**A target bulk modulus in crystals with the zinc-blende structure**

Here's the question. We have 14 crystals with the zinc-blende structure. Which one has a bulk modulus of 160.47 GPa, within 8.00 GPa? We calculate the bulk modulus with PET-OMAD-S in UPET, one candidate at a time.

Here is what earlier calculations give for the mean nearest-neighbour distance of each candidate.

| candidate | mean nearest-neighbour distance (Å) |
|---|---|
| TaC | 2.0751 |
| HfC | 2.1651 |
| BeTe | 2.4314 |
| GaN | 1.9482 |
| BN | 1.5608 |
| YTe | 2.9304 |
| BSb | 2.2617 |
| InSb | 2.8219 |
| CuI | 2.5793 |
| BAs | 2.0689 |
| AgBr | 2.6588 |
| ZnSe | 2.4404 |
| MgO | 1.9832 |
| BP | 1.9567 |

In crystals with the zinc-blende structure, earlier results link the two the other way round. A larger mean nearest-neighbour distance mostly means a lower bulk modulus. We let that steer the choice. Start with CuI. It comes out at 48.81 GPa. The value is too low, so we move to a smaller mean nearest-neighbour distance. We take TaC (2.0751 Å) and get 235.66 GPa. Put a straight line through the last two results. It puts the target at a mean nearest-neighbour distance of about 2.2780 Å. Of those left, BSb comes closest, at 2.2617 Å. It gives 99.07 GPa. The straight line through the last two results hits the target near 2.1778 Å in mean nearest-neighbour distance. Of the crystals left, HfC is nearest, with 2.1651 Å. It comes out at 158.27 GPa. That is close enough to 160.47 GPa. We are done after four runs.